Goal: a density of 4.696 g/cm³, within 0.080 g/cm³, among 10 crystals that contain aluminium. Candidates are run singly with WC in GPAW. Candidates and their mean atomic mass, known beforehand:

```
candidate     structure  mean atomic mass (u)
YAlAs2           P4/mmm                    66
Al2BAsP2          I-4m2                    34
AlGa2SbP2          P3m1                    58
AlGa2SbN2          P3m1                    53
Al2InSi3C3N3       P31m                    28
BaAlGe            P-6m2                    79
AlInSbAs            R3m                    85
Al3As2P              Cc                    44
AlAs          rock salt                    51
CsAlS2            Fd-3m                    56
```

Earlier results for crystals that contain aluminium show that those with a higher mean atomic mass mostly have a higher density. This guides the choice of the next candidate. First run: AlGa2SbN2, giving 5.455 g/cm³. To bring the value down, Al2BAsP2 (mean atomic mass 34 u, so lower) is tried: 3.101 g/cm³. The last two results, joined by a straight line, point to a mean atomic mass of about 47 u. Next is Al3As2P (44 u): 3.281 g/cm³. The value is too low. AlAs, whose mean atomic mass is higher at 51 u, gives 4.649 g/cm³. The target is met within the tolerance, and this crystal ends the search.